A target effective electron mass among crystals of four elements

Using the unnamed code with PBEsol, we calculate the effective electron mass of 8 crystals of four elements one at a time until one comes within 0.02 mₑ of 0.48 mₑ. From earlier calculations, we have the following values of minimum direct gap for the candidates.

| candidate | structure | minimum direct gap (eV) |
|---|---|---|
| LaYSc2O6 | P4/mmm | 2.53 |
| NbPb2BiO6 | Amm2 | 1.77 |
| AlGaIn2S6 | R3 | 1.14 |
| SrZrAl2O6 | P4/mmm | 2.32 |
| Ca6BiSbN2 | Fm-3m | 0.32 |
| La2ZnSiO6 | R-3 | 4.35 |
| Ba2Ti3PbO9 | P4/mmm | 1.94 |
| ZnCd3SeS3 | R3m | 1.01 |

Earlier results for crystals of four elements show that those with a larger minimum direct gap mostly have a larger effective electron mass, which helps guide the choice here.

Starting with ZnCd3SeS3, the calculation gives 0.11 mₑ. With the result below the target, we try Ba2Ti3PbO9, whose minimum direct gap of 1.94 eV is larger. Its result is 0.61 mₑ. From a linear estimate based on the last two results, the target lies at a minimum direct gap of about 1.70 eV. Among those left, NbPb2BiO6 is nearest (1.77 eV) and gives 0.55 mₑ. Too high, so a smaller minimum direct gap is called for. The next choice is AlGaIn2S6, at 1.14 eV, and it yields 0.11 mₑ. Where does this leave the search? Judging by the results and the rule used to choose candidates, the wanted minimum direct gap lies between 1.14 eV and 1.77 eV. None of the remaining candidates sits in that window, so the search ends after four runs. The best we found was 0.55 mₑ for NbPb2BiO6.